At which strain along [001] under uniaxial stress does the volume per atom of Mn2Co3Ni3 (P-4m2) come to 11.320 Å³, within 0.005 Å³? I tried to answer this with MEAM calculations in LAMMPS 22 Jul 2025. I could only run the calculations at -1, 0, +1 and +2 %, so the answer has to come from those settings.

My first run, at -1 %, gives 11.228 Å³.
So far the value was too low. It is well established that stretching a crystal usually gives it more volume, so the next setting to try was 0 %, and it gave 11.258 Å³.
The linear estimate from the last two runs is about +2.1 %. The nearest setting I can use is +2 %, which gives 11.319 Å³.
That is close enough to the target of 11.320 Å³, so the search ends after three runs.